### Matching a required Young's modulus within crystals that contain chlorine

The search covers 12 crystals that contain chlorine, and ends when a candidate with a Young's modulus of 38 GPa, within 2 GPa, is found. Each LDA calculation is done in VASP.

The candidates and their formation energy, taken from earlier calculations, are shown below.

```
candidate          formation energy (eV/atom)
Cs2Sn2Br3Cl3 (Cm)                     −1.5337
BaCaCl2F2 (P4mm)                      −3.4691
BaClF (P4/nmm)                        −3.5050
Li5Br2Cl3 (R-3m)                      −1.9364
BaCl2 (fluorite)                      −2.8072
CsK3Cl4 (Im-3m)                       −2.0779
CsBa2PCl2 (P-6m2)                     −1.8248
Na3ICl2 (P-6m2)                       −1.7458
K2TeCl6 (Fm-3m)                       −1.4335
SrCl2 (fluorite)                      −2.7325
TiAsCl (P3m1)                         −1.0223
Cu5AgCl6 (P3m1)                       −0.5279
```

In earlier results for crystals that contain chlorine, those with a higher formation energy have mostly had a lower Young's modulus. This trend, which holds for crystals that contain chlorine, is used to guide the choice.

1. First, BaClF is calculated: 59 GPa.
2. Since this lies above the target, the next candidate is CsK3Cl4, with a higher formation energy of −2.0779 eV/atom. It gives 38 GPa.

This is the crystal being sought, so the search ends here.